Which of 12 films with (110) faces has an ionisation energy of 6.445 eV, within 0.100 eV? The candidates were calculated one at a time with PW91 in GPAW to answer this. The geometries were taken from an earlier relaxation with PBE. Previous calculations supply the band gap for all candidates, listed in the table that follows.

```
candidate      crystal structure                     film  band gap (eV)
LiBO2(110)                 I-42d                    8.9 Å          5.445
GaN(110)             zinc blende                    9.7 Å          1.522
SrF2(110)               fluorite                   10.4 Å          5.374
AlAs(110)            zinc blende                    6.1 Å          0.360
Cs2PbCl6(110)              Fm-3m                   15.3 Å          1.392
Zn3SO2(110)               Cmc2_1                   10.4 Å          1.678
ZnO(110)             zinc blende                   11.5 Å          1.097
ZnSiP2(110)                I-42d                    5.7 Å          0.349
ScPO4(110)              I4_1/amd                    4.7 Å          4.028
In2BiAs(110)                   –  10 Å, As at the surface          0.187
SiGe(110)            zinc blende          6.0 Å, H-capped          1.650
InBi(110)                      –  10 Å, Bi at the surface          0.192
```

Since earlier results for films with (110) faces mostly pair a larger band gap with a higher ionisation energy, candidates were chosen with this in mind.

The first calculation, for ScPO4(110), gives an ionisation energy of 7.893 eV. The value is too high, which points to a crystal with a smaller band gap, and GaN(110), whose band gap is 1.522 eV, yields 5.851 eV. From a straight line through the last two results, the target should lie at a band gap of about 2.251 eV. Among the remaining crystals, Zn3SO2(110), at 1.678 eV, is closest and gives 6.476 eV. Zn3SO2(110) meets the target with 6.476 eV, close to 6.445 eV, after three runs in all.